Finding a crystal with a chosen ionisation energy among films that contain arsenic

Which of these 13 films that contain arsenic has an ionisation energy of 5.12 eV, within 0.02 eV? We find out by running PBE in VASP 6.6.1 on one candidate at a time. Earlier calculations already give the band gap of each candidate, so we list them here.

```
candidate           crystal structure                     film  band gap (eV)
In4CdAs4S(11-20)                  R3m                    4.3 Å            1.5
Ga5SbAs2P2(11-20)                 R3m                    6.1 Å            0.4
Al2InSb2As(010)                    Cm                    6.6 Å            0.2
In5Sb2As3(110)                      –  11 Å, Sb at the surface            0.3
In3SbAsN(11-20)                  P3m1                    4.2 Å            1.2
Al2GaAs3(100)                    Imm2                   10.2 Å            0.8
Cd2Si2SbAs3(11-20)                  –   8 Å, Sb at the surface            0.3
InAs(110)                 zinc blende                   13.1 Å            0.5
AlIn2As3(11-20)                  P3m1                    8.5 Å            1.1
Ga2SbAs(11-20)                    R3m                    4.2 Å            1.2
Ga3InAs4(010)                      Cm                    8.3 Å            1.2
Ga2AsP(11-20)                    P3m1                    5.9 Å            0.9
In5SbAsP3(11-20)                  R3m                    4.3 Å            1.6
```

For films that contain arsenic, earlier results tell us something useful: when the band gap is larger, the ionisation energy is mostly higher too. So we let the band gap steer the search.

The first candidate is AlIn2As3(11-20), which gives 5.07 eV. That lands too low. We choose In3SbAsN(11-20), which has a larger band gap of 1.2 eV, and get 5.12 eV. This crystal meets 5.12 eV, and we need to look no further.